For AlGaO3 (C2/m), the share of O replaced by N is sought at which the maximum gap near the Fermi level comes to 2.079 eV, with a tolerance of 0.050 eV. The runs are PBE calculations performed in Quantum ESPRESSO. The available runs are restricted to 0, 5.56, 8.33 and 16.67 %, and no intermediate settings can be computed.

The search begins at 16.67 %, where the value is 1.957 eV.
The search began at an extreme of the available settings. The value obtained there was too low, which leaves only settings on one side. Of these, 8.33 % is taken next and gives 2.092 eV.
The target, 2.079 eV, is thus reached within the tolerance after two runs.
If the runs are interpolated, exactly 2.079 eV is reached at roughly 9.13 %.